### Matching a target formation energy within crystals of space group I4mm that contain phosphorus

Question: which of 14 crystals of space group I4mm that contain phosphorus reaches a formation energy of −0.731 eV/atom, within 0.060 eV/atom? I answer it one calculation at a time, with r2SCAN in VASP 6.6.1. Earlier calculations give the mean nearest-neighbour distance of each candidate:

| candidate | mean nearest-neighbour distance (Å) |
|---|---|
| In6BAs2P5 | 2.4864 |
| Ru8Ge2BP | 2.2812 |
| AlIn6As2P5 | 2.6280 |
| GaIn6As2P5 | 2.6395 |
| AlGaInP3 | 2.4326 |
| Sr4BiSb4P3 | 2.7369 |
| SrAg2BiP | 2.8156 |
| Sr4Bi3Sb4P | 2.9049 |
| Ba4BiPS | 3.1086 |
| Ba4BiPO | 2.9022 |
| SrNi2BiP | 2.4972 |
| SrPd2BiP | 2.6743 |
| Ba4BiPSe | 3.1412 |
| SrPt2BiP | 2.6658 |

Previous results for crystals of space group I4mm that contain phosphorus link mean nearest-neighbour distance and formation energy. Those with a larger mean nearest-neighbour distance mostly have a lower formation energy, and I choose on that basis.

SrPt2BiP comes first. It gives −0.656 eV/atom. That is above the target. Next is SrPd2BiP, with a larger mean nearest-neighbour distance of 2.6743 Å. Result: −0.703 eV/atom. So this is the one, and I stop here.